Calculations with r2SCAN+rVV10 in the unnamed plane-wave code are made one candidate at a time, to find which of 11 point defects in crystals that contain mercury has a change in volume per atom of 1.9 %, within 0.1 %. For every candidate, the distance to the site's neighbours is known from previous calculations:

```
candidate      crystal structure                      defect  mean distance to neighbours (Å)
HgS                  zinc blende                    6.25% Pb                            2.799
Cd5HgSe5S                     R3  Sb-doped, cell of 48 atoms                            2.785
Ag2HgGeTe3S                   Cm  Se-doped, cell of 32 atoms                            2.514
ZnHgS2                      P3m1  Cl-doped, cell of 36 atoms                            2.774
Cd3Hg2S5                     R3m                      20% Bi                            2.894
Mg2ZnCd2HgTe6                 C2                    16.7% In                            2.871
CdHg3Te4                   P-43m                    6.25% As                            2.563
GaCuHg2S4                    I-4  In-doped, cell of 32 atoms                            2.514
HgSe                 zinc blende  In-doped, cell of 32 atoms                            2.622
Hg5Te2Se2S                    Cm  Al-doped, cell of 30 atoms                            2.498
MgZn2Hg3O6                  P3m1  Ga-doped, cell of 36 atoms                            1.884
```

Earlier results for point defects in crystals that contain mercury show that those with a larger distance to the site's neighbours mostly have a larger change in volume per atom as well, which helps guide the choice. The search starts with Sb-doped Cd5HgSe5S, which gives 0.9 %. Since the value is below the target, Cd3Hg2S5 with 20% Bi follows, its distance to the site's neighbours of 2.894 Å being larger. It returns 7.0 %. The last two points suggest, along a straight line, a distance to the site's neighbours near 2.803 Å. Among those left, HgS with 6.25% Pb is closest at 2.799 Å, and its result is 1.8 %. This crystal fits, and the search ends here.